Calculations with PET-MAD-S 1.6 in UPET serve to find the strain along [111] under uniaxial stress at which the maximum zone-centre phonon frequency without LO shift of ZnS (zinc blende) equals 275.5 cm⁻¹ within 0.5 cm⁻¹. Calculations are available only at -2, -1, 0, +1 and +2 %.

The first run, at -1 %, gives 280.9 cm⁻¹. The value exceeds the target, and the way to go is not yet known. A run at -2 % gives 284.5 cm⁻¹. The last step led away from the target, and the run at 0 %, on the other side, yields 276.7 cm⁻¹.

The last step went the right way but not far enough, so the next run is at +2 %. It gives 273.9 cm⁻¹. A linear estimate from the last two runs puts the target near +0.9 %. The closest setting available is +1 %, which gives 275.3 cm⁻¹. With this value inside the tolerance, no further runs are needed.